# The search for a given density among crystals of space group I4mm

The aim is to identify which of 11 crystals of space group I4mm has a density of 5.83 g/cm³, to within 0.20 g/cm³. The density is calculated with MACE-MPA-0 in MACE 0.3.16, one candidate at a time.

The following table lists the known mean atomic mass of each candidate.

```
candidate    mean atomic mass (u)
SrCaMoO4                    41.09
TiTaNbN3                    60.62
InCu2Au2Sn                 125.76
RbYTiO4                     40.89
ZrTiMoN3                    46.18
BaNi2SbAs                   90.28
SrZnRuO4                    45.44
YScAlN3                     33.81
WMoO5                       51.40
Al3FeCo2Ni2                 46.51
La3BiCl4O4                  69.29
```

As earlier results for crystals of space group I4mm show, those with a higher mean atomic mass mostly have a higher density as well, and this relationship informs the order in which candidates are examined.

Starting with YScAlN3, the calculated density is 4.67 g/cm³.

This value is too low, so a crystal with a higher mean atomic mass is considered next: Al3FeCo2Ni2, whose mean atomic mass is 46.51 u. It gives 6.51 g/cm³.

Drawing a straight line through the two most recent results, the target corresponds to a mean atomic mass of roughly 41.82 u. Among the candidates left, SrCaMoO4, with 41.09 u, lies closest, and its calculation gives 4.80 g/cm³.

Since the result falls short of the target, the next candidate is chosen with a higher mean atomic mass. This is ZrTiMoN3, with a mean atomic mass of 46.18 u, and its calculation yields 7.03 g/cm³.

The result is above the target, which points to a crystal with a lower mean atomic mass. For SrZnRuO4, with a mean atomic mass of 45.44 u, the value obtained is 5.71 g/cm³.

This crystal is therefore the one that was sought, and the search ends after five runs.